Adjusting biaxial strain in the (110) plane in SrTiO3 (cubic perovskite) until the density matches the target

Target for SrTiO3 (cubic perovskite): a density of 4.931 g/cm³, within 0.010 g/cm³. I change the biaxial strain in the (110) plane and calculate each setting with PET-OMat-S in UPET 0.3.1. Runs are possible at -1, 0, +1 and +2 % and at no other setting.

I started at +2 % and got 4.837 g/cm³. So far the result is too low. I know that stretching a crystal usually lowers its density, so the next setting to try was +1 %. It gave 4.903 g/cm³. Right direction, not far enough. Next is -1 %, further on, which gives 5.040 g/cm³. I picked 0 %, between -1 % and +1 %, because the target lies between their results. It gives 4.971 g/cm³. No setting hits the target. 0 % and +1 % are neighbours, and 4.931 g/cm³ lies between their results, but neither is within tolerance. The closest is +1 % with 4.903 g/cm³. A straight line between the two reaches 4.931 g/cm³ at about +0.6 %.